**Finding a crystal with a chosen effective hole mass among crystals that contain tellurium**

Here we ask which of 9 crystals that contain tellurium comes within 0.1 mₑ of an effective hole mass of 1.5 mₑ. Calculations with vdW-DF-C09 in SIESTA are run for one candidate after another. The atomic positions and cell shapes were relaxed in advance, using rev-vdW-DF2.

Earlier calculations provide the minimum direct gap of every candidate, as listed here.

| candidate | structure | minimum direct gap (eV) |
|---|---|---|
| WMo3Te6Se2 | P3m1 | 0.7 |
| GeBi2Te4 | R3m | 0.4 |
| W2Mo2TeSe7 | P3m1 | 0.8 |
| Sc2Ge2Te5 | P-3m1 | 0.7 |
| Mo4Te7Se | Pm | 0.8 |
| SnBi4Te7 | P-3m1 | 0.4 |
| Ge2TeSe | Pmc2_1 | 0.4 |
| WMo3Te5Se3 | P3m1 | 0.5 |
| GeSnBi4Te8 | C2/m | 0.4 |

We can use what earlier results tell us about crystals that contain tellurium. In these, the ones with a larger minimum direct gap mostly also have a larger effective hole mass, and this steers the search.

First up is GeSnBi4Te8. Its effective hole mass is 0.1 mₑ.

The value lies below the target, so we turn to W2Mo2TeSe7, whose minimum direct gap of 0.8 eV is larger. It comes out at 1.5 mₑ.

The search ends with W2Mo2TeSe7, whose result of 1.5 mₑ meets the target of 1.5 mₑ after two runs.